# Matching a target effective hole mass within a set of crystals that contain aluminium

The 10 candidates are crystals that contain aluminium, and the aim is an effective hole mass of 1.53 mₑ within 0.07 mₑ. Calculations use LDA in CP2K 2026.2, one candidate per run. Relaxation of the structures was done earlier, with PBEsol, a different method. Earlier calculations give the following values of band gap for the candidates.

| candidate | structure | band gap (eV) |
|---|---|---|
| YSc2Al3N6 | C2 | 0.734 |
| Al3SbAsP | Pmm2 | 0.692 |
| Al6Sb5As | Pm | 0.709 |
| LaSc2AlO6 | R3 | 4.089 |
| Al2GaB2P5 | R3m | 0.618 |
| YAl4N5 | I4/m | 2.346 |
| MgAl4CdO8 | F-43m | 3.520 |
| ScAl3Ga2N6 | P3m1 | 2.721 |
| Al3Ga2BN6 | Cm | 3.168 |
| AlPO4 | I-4 | 5.672 |

Earlier results for crystals that contain aluminium show that those with a larger band gap mostly have a larger effective hole mass. This was used to guide the choice.

For AlPO4, taken first, the effective hole mass is 3.72 mₑ. Above target, so the next candidate has a smaller band gap: YAl4N5 at 2.346 eV, giving 0.47 mₑ. A linear estimate from the last two results places the target near a band gap of 3.431 eV. The closest remaining candidate, MgAl4CdO8 at 3.520 eV, gives 1.05 mₑ. A straight line through the last two points meets the target at a band gap of about 4.492 eV. LaSc2AlO6 is taken as nearest, at 4.089 eV, and gives 1.98 mₑ. Between 3.520 eV and 4.089 eV is where the band gap of the wanted crystal is expected to lie, according to the results obtained and the rule followed. No untried candidate is found there, so the search is ended without a match. Of the crystals computed, LaSc2AlO6 came closest, at 1.98 mₑ. In total, four runs were made.